# Search over pressure for a target mean nearest-neighbour distance in Ni3Cu3Sn2 (R-3m)

This report covers a search for the pressure that gives Ni3Cu3Sn2 (R-3m) a mean nearest-neighbour distance of 2.5871 Å within 0.0040 Å, based on MACE-MPA-0 calculations in MACE. No settings other than 0, 4, 8 and 16 GPa can be run.

The initial calculation is made at 8 GPa and returns 2.5505 Å.

Status: the value is too low. It is known that pressure usually brings the atoms closer together. Setting 0 GPa lies on the side this indicates, and its result is 2.5896 Å.

The search ends here, since the result is close enough to the target. Total: two runs.